## Results of the ionisation energy search over sheets that contain oxygen

To find which of 10 sheets that contain oxygen reaches an ionisation energy of 5.776 eV (within 0.100 eV), I calculated candidates one after the other using PBE+D3(BJ) in VASP.

The table below collects the mean nearest-neighbour distance of the candidates from earlier calculations.

| candidate | form | mean nearest-neighbour distance (Å) |
|---|---|---|
| NbI2O | single layer | 2.35 |
| Sb2S2O | single layer | 2.42 |
| NiO2 | single layer | 1.88 |
| Hg6Si2O7 | 2 layers | 1.84 |
| MnC2O6 | 2 layers | 1.36 |
| Ti2CO2 | 3 layers | 1.88 |
| TeO2 | 2 layers | 1.94 |
| SrBi2O4 | single layer | 2.15 |
| SbBrO | single layer | 2.55 |
| Sb2Te2O | 2 layers | 2.51 |

For sheets that contain oxygen, previous results suggest that the mean nearest-neighbour distance and the ionisation energy mostly move in opposite directions. Candidates with a larger mean nearest-neighbour distance should therefore have a lower ionisation energy, and I chose on that basis.

The first candidate was Sb2Te2O, and its ionisation energy came out as 4.493 eV. That is too low, so the next candidate needed a smaller mean nearest-neighbour distance: SrBi2O4, with 2.15 Å. It gave 4.657 eV. With the result too low, Hg6Si2O7 came next because of its smaller mean nearest-neighbour distance (1.84 Å). It gave 5.800 eV. That matches the target of 5.776 eV, so the search among the crystals ended here after three runs.